## Which of the crystals of space group P4/mmm has the wanted Debye temperature

Which of 12 crystals of space group P4/mmm has a Debye temperature of 272.62 K, within 20.00 K? Calculations in UPET 0.3.1 with PET-MAD-S 1.6 answer this, one candidate after another.

We already have the volume per atom of each candidate from earlier calculations. The values are as follows.

```
candidate  volume per atom (Å³)
TaNbGe2                  17.812
NbCu2Ir                  14.080
Ge2SeS                   21.201
Na2ClF                   17.855
InPt6As                  15.797
SnPbSe2                  28.549
Y2Sc5AlN8                11.900
YAlIn2                   22.631
NbVC2                    10.304
AgInTe2                  27.295
Ag3Au                    17.548
K2TaSbO6                 12.625
```

Among crystals of space group P4/mmm, a larger volume per atom mostly goes with a lower Debye temperature. Earlier results show this. We use it to choose the next candidate.

The first candidate is TaNbGe2. Its Debye temperature comes out at 297.76 K. This is above the target. A larger volume per atom should help. Na2ClF has a volume per atom of 17.855 Å³, and its result is 364.61 K. Against the rule of thumb, Na2ClF moved the value away from the target. The volume per atom is therefore not the only thing that matters. The search proceeds. Since the result is too high, the next candidate has a larger volume per atom. It is Ge2SeS, whose volume per atom is 21.201 Å³. The calculation gives 316.64 K. A linear estimate from the last two results points to a volume per atom of about 24.271 Å³. The closest remaining candidate is YAlIn2, with 22.631 Å³. Its result is 286.49 K. This is within the tolerance of the target. This crystal is the one we were looking for.